Calculations with SCAN in VASP, made for one candidate at a time, are used to identify which of 10 crystals that contain carbon has a minimum direct gap of 3.2 eV, within 0.2 eV. The geometries come from an earlier relaxation with PBE. The mean atomic mass is already known for every candidate and is listed below.

\begin{tabular}{lrr}
\hline
candidate & structure & mean atomic mass (u) \\
\hline
HfSiC2 & P6\_3mc & 57.6 \\
BaCO3 & Pnma & 39.5 \\
ZrSiC2 & P6\_3mc & 35.8 \\
Si7SnC8 & Pm & 25.7 \\
HfC & P6\_3mc & 95.3 \\
SiCO4 & I-4 & 17.3 \\
Si4GeC5 & R3m & 24.5 \\
HfTi2Si3C6 & P31m & 35.9 \\
Si4GeC5 & P3m1 & 24.5 \\
MgCO3 & Pnma & 16.9 \\
\hline
\end{tabular}

For crystals that contain carbon, earlier results indicate that the minimum direct gap is mostly smaller where the mean atomic mass is higher. This trend guides the choice.

1. The search starts with HfTi2Si3C6, whose minimum direct gap is found to be 1.4 eV.
2. A lower mean atomic mass is needed after this low result, and MgCO3, at 16.9 u, is calculated next, giving 5.3 eV.
3. Joining the last two results by a straight line gives a mean atomic mass of roughly 27.1 u for the target. With a mean atomic mass of 25.7 u, Si7SnC8 is the closest of those left, and its result is 1.9 eV.
4. The value is below the target. Moving to a lower mean atomic mass, the search turns to SiCO4 (17.3 u), which gives 7.8 eV.
5. Because the last result is too high, Si4GeC5 (R3m) is chosen next for its higher mean atomic mass, 24.5 u. It yields 3.1 eV.

This crystal is therefore the one sought, and the search ends.